### A search over biaxial strain in the (0001) plane for a given band gap in WMoTe2Se2 (P-6m2)

The question is at which biaxial strain in the (0001) plane the band gap of WMoTe2Se2 (P-6m2) reaches 0.231 eV, to within 0.010 eV. We answer it by calculation with r2SCAN+D3(BJ) in VASP 6.6.1. The calculations are limited to a fixed set of settings, namely -0.75, 0, +0.75 and +1.5 %, and no values in between are available.

The first calculation is done at -0.75 %. It gives 0.481 eV. With the first run at one end of the range and its value too high, there is only one direction left to search. +0.75 % comes next and yields 0.311 eV. The straight line through the two most recent results crosses the target close to +1.46 %. So we run at +1.5 %, the nearest setting, and get 0.236 eV. That meets the tolerance, and we can stop after three runs.